**Determination of the biaxial strain in the (0001) plane at which Ni4Si3Ge (R3) attains a specified in-plane stress**

At what biaxial strain in the (0001) plane does the in-plane stress of Ni4Si3Ge (R3) reach 1.03 GPa, within 0.20 GPa? Calculations with PBE in GPAW 26.7.0 are used to answer this. The available runs are limited to the settings -1, -0.5, +0.5 and +1 %.

The initial run is made at +1 % and gives 2.23 GPa. The value so far is too high. Since more stretching needs more tensile stress, the next setting is +0.5 %, which gives 1.15 GPa. This falls within the tolerance of the target, so the search ends.